Search among films that contain mercury for a target ionisation energy

Target: an ionisation energy of 5.911 eV, within 0.020 eV. Candidates: 11 films that contain mercury. Method: PBEsol in Quantum ESPRESSO 7.5, one candidate per run. Values of mean nearest-neighbour distance for each candidate, from earlier calculations, are listed below.

| candidate | crystal structure | film | mean nearest-neighbour distance (Å) |
|---|---|---|---|
| Cd2HgTe2Se(11-20) | P3m1 | 9.0 Å | 2.6869 |
| CdHg4Te5(100) | I-4m2 | 4.6 Å | 2.7514 |
| Hg3Te2Se(100) | I-4m2 | 6.8 Å | 2.7072 |
| HgS(10-10) | wurtzite | 10.8 Å | 2.4842 |
| Hg3SeS2(100) | I-4m2 | 6.3 Å | 2.5176 |
| Cd3HgTe4(010) | Cm | 6.9 Å | 2.7680 |
| Cd3Hg2Se5(100) | I-4m2 | 6.5 Å | 2.5994 |
| Hg2SeS(11-20) | P3m1 | 4.3 Å | 2.4623 |
| ZnHg4Se5(11-20) | R3m | 8.5 Å | 2.5370 |
| Zn4HgS5(11-20) | R3m | 5.8 Å | 2.2893 |
| HgTe(110) | zinc blende | 9.2 Å | 2.7611 |

For films that contain mercury, earlier results indicate that a larger mean nearest-neighbour distance mostly goes with a lower ionisation energy. The next candidate is chosen on this basis.

The first candidate is Hg3SeS2(100). Its ionisation energy comes out as 5.388 eV. Since the value is below the target, Hg2SeS(11-20) is chosen next for its smaller mean nearest-neighbour distance of 2.4623 Å. It yields 5.525 eV. The linear estimate is a mean nearest-neighbour distance of about 2.3065 Å. Among the candidates not yet calculated, Zn4HgS5(11-20) is closest with 2.2893 Å. It gives 5.918 eV. This meets the target of 5.911 eV, so the search ends with this crystal after three runs.